Goal: find, among 10 crystals that contain iron, a crystal with a net spin moment per atom of 1.8 μB, within 0.1 μB. We run PBEsol in the unnamed code on one candidate at a time.

Here is the mean nearest-neighbour distance of each candidate, from earlier calculations:

| candidate | structure | mean nearest-neighbour distance (Å) |
|---|---|---|
| FePt3 | P4/mmm | 2.72 |
| FePd3 | P4/mmm | 2.70 |
| Fe3Co2 | I4/mmm | 2.43 |
| FeMo | P4/nmm | 2.54 |
| FeMo | CsCl type | 2.57 |
| FeCo | CsCl type | 2.43 |
| MnFe3 | P4/mmm | 2.41 |
| HfFe2 | cubic Laves | 2.57 |
| Fe3Ni2Pt | Pmma | 2.50 |
| FeCo3B4 | Pm | 1.95 |

So to pick the next candidate, we lean on what earlier results show for crystals that contain iron: those with a larger mean nearest-neighbour distance mostly have a smaller net spin moment per atom.

Starting with FeMo (P4/nmm), the result is 1.0 μB.

Too low. Next is MnFe3, whose mean nearest-neighbour distance is smaller at 2.41 Å, and it gives 1.8 μB.

This one meets the target of 1.8 μB within the tolerance, which makes it the crystal we were after.